We search 8 crystals that contain scandium for a mean nearest-neighbour distance of 2.95 Å within 0.03 Å, computing one candidate at a time with optB88-vdW in CP2K 2026.2. The mean atomic mass is known for all candidates and appears in the following table.

```
candidate,structure,mean atomic mass (u)
Sc2CdS4,spinel,47
ScBN2,Cmm2,21
ScCu,CsCl type,54
ScAg,CsCl type,76
Sc2AlN3,Immm,26
Sc2GeTe2Se2,Imm2,82
ScAu,CsCl type,121
YScGaN3,Imm2,41
```

Past results for crystals that contain scandium guide the search. In these crystals a higher mean atomic mass mostly means a larger mean nearest-neighbour distance.

1. For ScCu, the first candidate, you obtain 2.81 Å.
2. Too low, so you choose Sc2GeTe2Se2, whose mean atomic mass is higher at 82 u. The calculation gives 2.72 Å.
3. The rule of thumb fails for Sc2GeTe2Se2, whose result lies further from the target. Other factors besides the mean atomic mass matter, and the search continues. To raise the value, you take ScAu, with a higher mean atomic mass (121 u), and obtain 2.93 Å.

The value is close enough to 2.95 Å, so this crystal is the answer.